Target minimum direct gap for SiO2 (C2/c) and the strain along [001] under uniaxial stress that yields it

Target: a minimum direct gap of 6.314 eV for SiO2 (C2/c), within 0.005 eV. The strain along [001] under uniaxial stress is varied. Runs use r2SCAN in VASP. Structures were relaxed with PBEsol before these calculations. Runs are available only at -1.6, -0.8, 0, +0.8 and +1.6 %.

The first run is at -1.6 %. It gives 6.343 eV. The first run used the setting at the end of the range, and its value was too high. Only settings on one side remain. The next run uses -0.8 % and gives 6.334 eV. The last two runs, joined by a straight line, point to about +0.98 %. The closest available setting is +0.8 %, which gives 6.284 eV. A straight line through the last two runs reaches the target at about -0.16 %. The nearest setting available is 0 %. It gives 6.313 eV. This is within the tolerance. The search ends.

Runs, in the order made:

| strain (%) | minimum direct gap (eV) |
|---|---|
| -1.6 | 6.343 |
| -0.8 | 6.334 |
| 0.8 | 6.284 |
| 0 | 6.313 |